The lattice parameter b of crystals of space group C222 and the search for a target value

A lattice parameter b of 9.8568 Å, within 0.0900 Å, is the target. The 8 candidates are crystals of space group C222, and each is calculated individually with revPBE in SIESTA 5.4.2.

The table below gives the known mean atomic mass for every candidate.

```
candidate  mean atomic mass (u)
AgPdSn8                   116.4
HfSi2O6                    36.7
AuPdSn8                   125.3
HfNb2O6                    51.1
Si2SnO6                    30.1
Ti2GeO6                    29.4
CuPdSn8                   112.0
Si2GeO6                    25.0
```

For crystals of space group C222, earlier results link mean atomic mass and lattice parameter b. Those with a higher mean atomic mass mostly have a larger lattice parameter b. This relation guides the choice.

The search starts with AgPdSn8, which gives 12.0007 Å.

The result is above the target. The next candidate, HfSi2O6, has a lower mean atomic mass of 36.7 u and gives 9.9139 Å.

This value is within the tolerance. The search thus ends after two runs with this crystal.